### Matching a desired Fermi velocity within a set of crystals that contain tungsten

Among 14 crystals that contain tungsten, one with a Fermi velocity of 4.6 ×10⁵ m/s (tolerance 0.2 ×10⁵ m/s) is sought. Candidates are calculated one after the other with LDA in Elk. The crystal structures used here had been relaxed beforehand with PBE. To guide the choice, the table below gives the known mean atomic mass of every candidate.

```
candidate,structure,mean atomic mass (u)
TiW,Cmmm,116
WMo,Imma,140
WGe2,I4/mmm,110
WP,wurtzite,107
WAs2,I4/mmm,111
W2SiC,P4/mmm,102
IrW,P4/mmm,188
RuW,P4/mmm,142
NbW,Cmmm,138
WN,wurtzite,99
RuWN2,P3m1,78
WAs,wurtzite,129
NbWSiC,R3m,79
WC,wurtzite,98
```

The choice of candidates is guided by earlier results for crystals that contain tungsten, in which a higher mean atomic mass mostly came with a higher Fermi velocity.

The search begins with WAs2. Its calculated Fermi velocity is 4.9 ×10⁵ m/s.

The result lies above the target. We therefore move to a lower mean atomic mass and calculate WP (107 u), which yields 4.5 ×10⁵ m/s.

The search is complete after two runs, with this crystal as the result.